Using VASP 6.6.1 with PBEsol, we calculate the minimum direct gap of 15 crystals that contain lead, one at a time, looking for a value of 3.60 eV within 0.10 eV. The following table gives the volume per atom for each candidate, as found in earlier calculations.

| candidate | structure | volume per atom (Å³) |
|---|---|---|
| Zr7Pb2O16 | R-3 | 12.7 |
| NbInPb2O6 | Amm2 | 14.3 |
| SiPbC2 | P6_3mc | 14.0 |
| CrPbO4 | P2_1/c | 14.4 |
| BaSi2PbO6 | Amm2 | 13.8 |
| SnPbTe2 | R-3m | 32.3 |
| Mg3Pb2SeS4 | Imm2 | 27.5 |
| CaMoPb2O6 | Fm-3m | 14.0 |
| Hg3PbTe2Se2 | Cm | 33.1 |
| SnPb3Te2Se2 | R3m | 30.3 |
| Ge2PbTe3 | P-3m1 | 28.3 |
| KPbBr3 | cubic perovskite | 40.3 |
| TiPb2O6 | C222 | 23.7 |
| ZrSn2PbO6 | Fm-3m | 14.5 |
| Lu2Pb2O7 | C2/m | 16.3 |

In earlier results for crystals that contain lead, crystals with a larger volume per atom have usually had a smaller minimum direct gap. The search makes use of this trend. Our first candidate, Mg3Pb2SeS4, gives 1.25 eV. To bring the value up, we pick a crystal with a smaller volume per atom: Zr7Pb2O16, at 12.7 Å³. This gives 3.53 eV. That matches the target of 3.60 eV within the tolerance, and the search is complete after two runs.